Using LDA in the unnamed plane-wave code, the biaxial strain in the plane normal to [111] is varied until the band gap of CsPbBr3 (cubic perovskite) lies within 0.01 eV of 1.09 eV. Only the settings -2.5, -2, -1.5, -1, -0.5 and 0 % were available for the runs.

At 0 %, the first run yields 1.17 eV. A value above the target came from the very first run, which used an extreme setting. Only the settings on the opposite side are left, and −0.5 % is tried next, giving 1.14 eV. From a linear estimate through the last two runs, the target lies near −1.33 %, so the next run is at −1.5 %, the closest setting available. It gives 1.09 eV. Here the target of 1.09 eV is met within the tolerance, after three runs in total.